A crystal of required density, sought among crystals of two elements

Which of 9 crystals of two elements has a density of 3.4 g/cm³, within 0.3 g/cm³? The density is calculated for one candidate at a time with CHGNet 0.3.0 in the chgnet package.

The candidates and their known mean atomic masses are listed here.

| candidate | structure | mean atomic mass (u) |
|---|---|---|
| ZrN | NiAs type | 53 |
| MgAl3 | P6_3/mmc | 26 |
| Ge7C | P-43m | 65 |
| FeF3 | R-3c | 28 |
| MnNi | P4/mmm | 57 |
| PtSi | Pnma | 112 |
| AgAu | Pmma | 152 |
| HfSb | CsCl type | 150 |
| Si3Ge5 | Amm2 | 56 |

For crystals of two elements, earlier calculations indicate that the density is mostly higher where the mean atomic mass is higher. The selection of candidates follows this trend.

MnNi is taken first. Its density is 7.6 g/cm³. The result exceeds the target. The next candidate is therefore MgAl3, whose mean atomic mass is lower at 26 u, and it yields 2.5 g/cm³. Linear estimation from the last two results points to a mean atomic mass near 31 u. FeF3, whose mean atomic mass is 28 u, is the closest left, and it gives 3.5 g/cm³. That result is within the tolerance, and this crystal is therefore the one sought.